The target was a volume per atom of 13.7 Å³, within 0.1 Å³, for TaSN (P4/nmm), to be reached by choosing the share of S replaced by Se. The calculations were done with PBEsol in VASP. No runs were possible at settings other than 0, 25, 50, 75 and 100 %.

The first run, at 0 %, gave 12.6 Å³. Because the first run had already used an extreme setting and its value was too low, the search could only move in one direction. The next run used 25 %, which gave 12.9 Å³. The straight line through the two latest points met the target at about 92 %. At 100 %, the nearest available setting, the result was 13.7 Å³. The result matched the target of 13.7 Å³ within the tolerance, and no further runs were made.